# Searching crystals that contain copper for a target mean nearest-neighbour distance

In this example we search 11 crystals that contain copper for a mean nearest-neighbour distance of 1.918 Å, allowing 0.030 Å, and we calculate the mean nearest-neighbour distance of one candidate at a time with SevenNet-l3i5 in SevenNet. To steer the search we use the mean atomic mass, which is already known for every candidate, as shown in the table below.

```json
[
  {"candidate": "Zn2CuAu", "structure": "Heusler", "mean atomic mass (u)": 97.82},
  {"candidate": "Cu5Au3O4", "structure": "C2", "mean atomic mass (u)": 81.05},
  {"candidate": "VCu2BrN2", "structure": "P-6m2", "mean atomic mass (u)": 47.66},
  {"candidate": "CuRu3", "structure": "P4/mmm", "mean atomic mass (u)": 91.69},
  {"candidate": "LaCuO3", "structure": "cubic perovskite", "mean atomic mass (u)": 50.09},
  {"candidate": "NaCu3O2", "structure": "R-3m", "mean atomic mass (u)": 40.94},
  {"candidate": "CuBi", "structure": "NiAs type", "mean atomic mass (u)": 136.26},
  {"candidate": "ErYCu2", "structure": "Heusler", "mean atomic mass (u)": 95.81},
  {"candidate": "Cu2Pt2TeS3", "structure": "I4/mmm", "mean atomic mass (u)": 92.63},
  {"candidate": "Cu3AuSn4", "structure": "P-3m1", "mean atomic mass (u)": 107.81},
  {"candidate": "Cu3Se2S", "structure": "P3m1", "mean atomic mass (u)": 63.44}
]
```

For crystals that contain copper, earlier results suggest that the mean atomic mass and the mean nearest-neighbour distance tend to rise together: a higher mean atomic mass mostly comes with a larger mean nearest-neighbour distance. This helps us choose among the candidates.

The first candidate is CuBi, and the calculation gives a mean nearest-neighbour distance of 2.711 Å. As the last result is too high, we pick Cu5Au3O4, whose mean atomic mass of 81.05 u is lower, and find 1.893 Å. The result lies close enough to the target of 1.918 Å, and this crystal is therefore the one sought.